Here we search for the pressure that gives Zn3GaInO6 (R3m) a band gap of 1.102 eV, within 0.009 eV, using PBEsol in Quantum ESPRESSO. Keep in mind that runs can be done at 0, 3, 6 and 12 GPa and nowhere in between.

At 0 GPa, the first result is 1.011 eV. The first result, taken at an end of the range, was too low. That leaves settings on one side only, so we go on with 6 GPa, which yields 1.108 eV. The result is within the tolerance, so no more runs are needed. The search took two runs. Between the runs, exactly 1.102 eV would lie at about 5.63 GPa, by interpolation.